# Search for the biaxial strain in the (010) plane that gives Zr2TiGeO8 (Cm) a target minimum direct gap

At which biaxial strain in the (010) plane does Zr2TiGeO8 (Cm) have a minimum direct gap of 3.02 eV? A deviation of up to 0.01 eV is accepted. The search uses PBEsol calculations run in VASP. Calculations can be performed at -3.6, -2.4, -1.2 and 0 % and at no other setting.

The first run is made at -2.4 %. It gives 3.08 eV.
This is above the target. A second point is needed to see the trend. It is taken at -3.6 % and gives 3.15 eV.
The last two results define a straight line. It meets the target near -1.4 %. The next run is at -1.2 %, the nearest available setting, and gives 3.02 eV.
The target of 3.02 eV is met within the tolerance. The search stops here.